Screening films that contain yttrium for a wanted value of the ionisation energy

The ionisation energy is to be calculated with PBE0@PBE in GPAW 26.7.0, one crystal at a time, until one of 9 films that contain yttrium is found with a value of 8.96 eV, within 0.20 eV. All calculations start from structures that were relaxed earlier with PBE.

For each candidate, the table lists the band gap obtained in earlier calculations.

```
candidate,crystal structure,film,band gap (eV)
YAlO3(11-20),R-3c,10.6 Å,6.38
YIn3O6(0001),–,"10 Å, Y at the surface",3.92
YNbO4(001),P2/c,5.3 Å,6.71
Y2Si2O7(110),C2/m,10.8 Å,6.63
NaYF4(11-20),R-3m,3.9 Å,9.41
YF3(010),Pnma,6.9 Å,10.12
NaYS2(11-20),R-3m,6.0 Å,3.64
LaYO3(11-20),P3m1,5.7 Å,4.55
YClO(100),P4/nmm,5.9 Å,5.66
```

The choice of candidates is guided by a trend seen in earlier results for films that contain yttrium: where the band gap is larger, the ionisation energy is mostly higher as well.

YAlO3(11-20) is calculated first, and its ionisation energy is 8.13 eV.

The value is too low. We move to a larger band gap and take YNbO4(001) (6.71 eV), which gives 8.87 eV.

With this the search is complete. This crystal meets the target of 8.96 eV within the tolerance.